We determine the biaxial strain in the (001) plane for which the maximum zone-centre phonon frequency without LO shift of CuInS2 (I-42d) comes to 306.4 cm⁻¹, within 0.7 cm⁻¹, by a sequence of calculations with r2SCAN in the unnamed plane-wave code. At settings other than 0, +1, +2 and +3 %, no runs could be done.

Starting at 0 %, one obtains 319.9 cm⁻¹. At the outermost setting the first result exceeds the target. The remaining candidates all lie on one side of it, so +1 % follows, with the result 315.4 cm⁻¹. A straight line fitted through the two latest points meets the target near +3.0 %. The closest setting available, +3 %, yields 306.3 cm⁻¹. With this value the tolerance is met, and the search is complete.